Our goal is a formation energy of -2.6118 eV/atom, within 0.0700 eV/atom, among 12 crystals that contain rubidium. We compute the formation energy of one candidate after another with MACE-MPA-0 in MACE.

Previous calculations supply the volume per atom for all candidates, which the table shows.

| candidate | volume per atom (Å³) |
|---|---|
| RbGaSiO4 (P6_3) | 16.197 |
| RbBiO2 (C2/c) | 23.284 |
| RbMg2AsSe (I-4m2) | 32.575 |
| Rb2TeI6 (Fm-3m) | 47.403 |
| RbAlO2 (Pna2_1) | 16.310 |
| Rb2TaNbO6 (P4/mmm) | 13.655 |
| CsRbHgPdI6 (P4/nmm) | 45.556 |
| RbYS2 (R-3m) | 27.891 |
| Rb3K3Bi2 (P-6m2) | 49.764 |
| RbInS2 (P6_3/mmc) | 25.949 |
| Rb2Li2Br2O (I4/mmm) | 25.332 |
| RbMgScN2 (P-4m2) | 20.582 |

Earlier results on crystals that contain rubidium point to a trend: where the volume per atom is larger, the formation energy is mostly higher. This trend guides the choice. For Rb2Li2Br2O, our first candidate, the formation energy is -1.5670 eV/atom. Since the value lies above the target, we move to a smaller volume per atom and take Rb2TaNbO6, at 13.655 Å³. It yields -2.6070 eV/atom. So this is the crystal we want. The search takes two runs in total.